The task is to find, among 9 crystals that contain silver, a crystal whose transverse speed of sound is 1.648 km/s to within 0.030 km/s. The transverse speed of sound is computed with PET-OMAD-S in UPET 0.3.1, one crystal after another.

The table below lists the volume per atom for each candidate, taken from earlier calculations.

| candidate | structure | volume per atom (Å³) |
|---|---|---|
| InAg | P6/mmm | 22.1 |
| AlAgSiTe3Se | P1 | 28.2 |
| AgBiTe2 | R-3m | 28.2 |
| GaAg2BSe4 | I-4 | 21.4 |
| AlCuAg | Imma | 14.3 |
| MgAg | R-3m | 18.1 |
| CuAgRu | I4mm | 13.8 |
| AlAgPtRu | F-43m | 14.6 |
| ScAg | CsCl type | 19.3 |

Earlier results for crystals that contain silver show that those with a larger volume per atom mostly have a lower transverse speed of sound. We use this to decide which candidate to try next. The first calculation, for MgAg, gives 1.956 km/s. The value exceeds the target. Next is InAg, with a larger volume per atom, namely 22.1 Å³. The calculation gives 1.630 km/s. This is the crystal that meets the target of 1.648 km/s, so the search is complete.